Finding the biaxial strain in the (0001) plane at which Lu2Ni12P7 (P-6) reaches a given mean nearest-neighbour distance

At which biaxial strain in the (0001) plane does the mean nearest-neighbour distance of Lu2Ni12P7 (P-6) come to 2.30 Å, to within 0.01 Å? We answer this question with PET-OMAD-S calculations in UPET. Runs may be carried out at 0, +1.5, +3 and +4.5 %, and at no other settings.

The calculation at +4.5 %, our starting point, gives 2.32 Å.
Because stretching a crystal usually moves its atoms apart, a result that is too high tells us on which side of the current setting to look. The next run uses +1.5 % and yields 2.28 Å.
Drawing a straight line through the two most recent points, we expect the target at roughly +3.0 %. The closest setting we can use is +3 %. It gives 2.30 Å.
This lies within the tolerance of the target, and the search ends here after three runs.